The task was to determine at which pressure FeNi (P4/mmm) has a lattice parameter a of 2.45 Å to within 0.01 Å. I answered it with PBEsol runs in the unnamed plane-wave code. Only the settings 0, 5, 10 and 15 GPa are open to me for calculations.

At 0 GPa, the first result was 2.47 Å.

The value so far is too high. Since pressure usually shortens the lattice parameters, I moved to 5 GPa, which gave 2.45 Å. With 2.45 Å at 5 GPa, the target of 2.45 Å is met after two runs.